Screening point defects in crystals that contain aluminium by maximum gap near the Fermi level

The task is to find, among 10 point defects in crystals that contain aluminium, one with a maximum gap near the Fermi level of 2.0 eV within 0.1 eV. Each candidate is calculated in turn with r2SCAN+D4 in the unnamed code. The change in volume per atom of each candidate is known from earlier calculations:

| candidate | crystal structure | defect | change in volume (%) |
|---|---|---|---|
| AlGaIn2P4 | Pm | 6.25% Si | 0.622 |
| Al4Ga2As3P3 | P3m1 | Be-doped, cell of 48 atoms | -1.118 |
| Al2GaInN4 | Cm | C-doped, cell of 32 atoms | 0.979 |
| AlGaCu2S4 | I-42m | As-doped, cell of 32 atoms | 1.070 |
| LiAlO2 | P4_12_12 | 12.5% Mg | 3.172 |
| AlGaBAs3 | P3m1 | Zn-doped, cell of 54 atoms | -0.328 |
| LaAlO3 | R-3c | Hg-doped, cell of 70 atoms | 2.980 |
| AlIn4As2P3 | R3m | Si-doped, cell of 30 atoms | 0.417 |
| Al2Ga2Se3S | P3m1 | Bi-doped, cell of 48 atoms | 1.363 |
| AlAgO2 | R-3m | Zn-doped, cell of 28 atoms | 1.297 |

Among point defects in crystals that contain aluminium, a larger change in volume per atom has mostly gone with a larger maximum gap near the Fermi level in earlier results, so the search uses this as a guide. The first candidate is C-doped Al2GaInN4, with a maximum gap near the Fermi level of 1.4 eV. Too low. Next is Zn-doped AlAgO2, chosen for its larger change in volume per atom of 1.297 %, and it gives 2.0 eV. This is the crystal that was looked for, so the search ends here.